For MgCd2S3 (P6_3mc), the question was at which biaxial strain in the (10-10) plane its band gap would equal 2.405 eV, within 0.009 eV. It was answered with HSE06@PBE calculations run in GPAW 26.7.0. Relaxed structures were taken from prior PBE calculations. No runs were possible at settings other than -1, 0, +1 and +2 %.

The first run, at +2 %, gave 2.324 eV.

Because the first run had already used an extreme setting and its value was too low, the search could only move in one direction. The next run used +1 %, which gave 2.411 eV. Since this lay within the tolerance, the search was complete.